The target is a mean nearest-neighbour distance of 2.379 Å for Ca2Mn2N (P4/mmm), with a tolerance of 0.001 Å. The setting varied is the biaxial strain in the (001) plane. Each run uses PBE in Quantum ESPRESSO 7.5. Calculations are available only at -1, -0.5, 0, +0.5 and +1 %.

The search starts at 0 %. The result is 2.390 Å. A result that is too high calls for a change of setting. The change is chosen because stretching a crystal usually moves its atoms apart. -0.5 % is taken next. It yields 2.385 Å. The last two runs define a straight line. It meets the target at about -1.10 %. The next run is at -1 %, the nearest available setting, and gives 2.379 Å. The target of 2.379 Å is reached within the tolerance. The search ends after three runs.